We look for the pressure that gives ZnPt (P4/mmm) a density of 16.50 g/cm³, within 0.03 g/cm³. Each run is an LDA calculation in GPAW 26.7.0. Pick the setting from this list: 0, 2.5, 5 and 7.5 GPa. Other values cannot be run.

The search starts at 0 GPa, with a result of 15.99 g/cm³. The value so far is too low. Since pressure raises the density, we move to 5 GPa. It gives 16.34 g/cm³. A straight line through the last two points crosses the target near 7.3 GPa. The closest setting we can run is 7.5 GPa. It gives 16.50 g/cm³. That meets the target of 16.50 g/cm³. No more runs are needed.